# Screening crystals that contain aluminium for a given formation energy

Which of 15 crystals that contain aluminium has a formation energy of -0.8639 eV/atom, within 0.0900 eV/atom? We answer this by calculating the formation energy of one candidate after another with PBE+D3(BJ) in SIESTA. The following table lists the volume per atom of the candidates, taken from earlier calculations.

| candidate | structure | volume per atom (Å³) |
|---|---|---|
| LiAlF4 | R-3m | 9.7 |
| AlGa2P2N | Imm2 | 16.9 |
| Al2SeS | R3m | 23.1 |
| AlGaO3 | R-3c | 9.4 |
| Al2SbAs | P3m1 | 26.2 |
| Al6Ga2SbP7 | Cm | 21.5 |
| AlGaInSe2S | Cm | 25.3 |
| Zn2Al3GaO8 | R-3m | 9.9 |
| InAlSb2 | F-43m | 32.3 |
| AlGa3In2As6 | P3m1 | 25.3 |
| AlAgS2 | P3m1 | 18.2 |
| Al2CS | P3m1 | 15.4 |
| AlGa4As5 | R3m | 23.4 |
| Al2Ga2As3P | Cm | 22.6 |
| AlInP2 | F-43m | 23.1 |

The choice of candidates follows a trend from earlier results for crystals that contain aluminium: a larger volume per atom mostly comes with a higher formation energy. As the first candidate, AlGa3In2As6 has a formation energy of -0.2793 eV/atom. Being above the target, the result calls for a smaller volume per atom. The next candidate, Al6Ga2SbP7 at 21.5 Å³, gives -0.4451 eV/atom. A straight line through the last two results puts the target at a volume per atom of about 11.9 Å³. Of the remaining candidates, Zn2Al3GaO8 comes nearest (9.9 Å³), and it gives -2.4919 eV/atom. The linear estimate from the last two results places the target near a volume per atom of 19.1 Å³. The closest remaining candidate is AlAgS2, at 18.2 Å³, which yields -0.8365 eV/atom. This matches the target of -0.8639 eV/atom, so the search ends with this crystal.